### Finding the share of Ge replaced by Si at which GeP (single layer) reaches a target mean nearest-neighbour distance

The mean nearest-neighbour distance of GeP (single layer) depends on the share of Ge replaced by Si. Using revTPSS in VASP 6.6.1, we search for the setting that brings it to 2.272 Å, within 0.002 Å. Only the settings 0, 16.7, 66.7, 83.3 and 100 % can be used in the calculations.

Starting at 16.7 %, the value comes out as 2.330 Å. The value is above the target, and one run alone does not indicate the direction of change. A second run at 66.7 % gives 2.279 Å. The value moved toward the target without reaching it. Continuing in the same direction, 83.3 % gives 2.273 Å. The result falls within the tolerance, and the search stops after three runs.